# Selecting a crystal by elastic constant C11 from crystals that contain gallium

Which of 8 crystals that contain gallium has an elastic constant C11 of 352.4 GPa, within 10.0 GPa? We calculate the elastic constant C11 for one candidate at a time with PBEsol in VASP. Earlier calculations give the formation energy of each candidate, as listed below.

| candidate | structure | formation energy (eV/atom) |
|---|---|---|
| Sc3GaN | Pm-3m | -1.26 |
| Ga3As2N | I-4m2 | -0.16 |
| GaIn2As3 | P3m1 | -0.21 |
| Zn2Al3GaO8 | R-3m | -2.52 |
| Ga3SbAs2 | I-4m2 | -0.21 |
| GaAlN2 | P4/mmm | -0.77 |
| AlGaIn2O6 | R-3 | -2.03 |
| Ga2CuAuS4 | I-4 | -0.49 |

For crystals that contain gallium, earlier results indicate that the formation energy and the elastic constant C11 mostly move in opposite directions. The search therefore picks candidates by their formation energy. For the first candidate, Sc3GaN, the calculation yields an elastic constant C11 of 260.6 GPa. The result lies below the target. We move to a lower formation energy and take AlGaIn2O6 (-2.03 eV/atom), which yields 349.7 GPa. The search therefore ends with this crystal as the one sought.